Here's a search for the biaxial strain in the (11-20) plane at which Rb4Au7Sn2 (R-3m) has a mean nearest-neighbour distance of 2.9864 Å (tolerance 0.0010 Å). All runs are PBE, done in VASP 6.6.1. Runs are limited to 0, +0.75, +1.5 and +2.25 %, and no other settings are available.

First run: +0.75 %, giving 2.9803 Å. As the value is too low and stretching a crystal usually moves its atoms apart, the search shifts to +1.5 %. That run gave 2.9866 Å. That sits within the tolerance of the target, so no further runs are needed. Total: two runs.